This section asks one question. What thickness of a hydrogen-capped film with (010) faces gives Ge2SnC3 (Imm2) a band gap of 2.44 eV, within 0.02 eV? Runs with HSE06@PBE in GPAW settle it. The crystal structures had been relaxed with PBEsol before these calculations. The available settings are 5, 10, 15 and 20 Å. No others can be used.

First, a run at 5 Å. It gives 3.47 eV. The search started from an extreme setting. That run gave a value that was too high. All remaining settings therefore lie on one side. The next choice was 10 Å, which gave 2.78 eV. This moved toward the target, but not far enough. We go further, to 20 Å. The result is 2.38 eV. The results at 10 Å and 20 Å lie on either side of the target. The next setting, 15 Å, lies between them. It gives 2.44 eV. The result lies within the tolerance. No further runs are needed.